At which pressure does the density of Ag (fcc) come to 10.713 g/cm³, within 0.030 g/cm³? This is answered by EAM calculations carried out in LAMMPS. Only 0, 2.5, 5 and 7.5 GPa are supported as settings for new runs.

The first run, at 0 GPa, gives 10.472 g/cm³. It is known that pressure raises the density. With the current value too low, 5 GPa was therefore chosen next, and 10.937 g/cm³ was obtained.

Linear estimation from the last two runs gives about 2.6 GPa. The run is made at 2.5 GPa, the closest available, with the result 10.713 g/cm³. The result at 2.5 GPa, 10.713 g/cm³, meets the target of 10.713 g/cm³. Three runs were needed in total.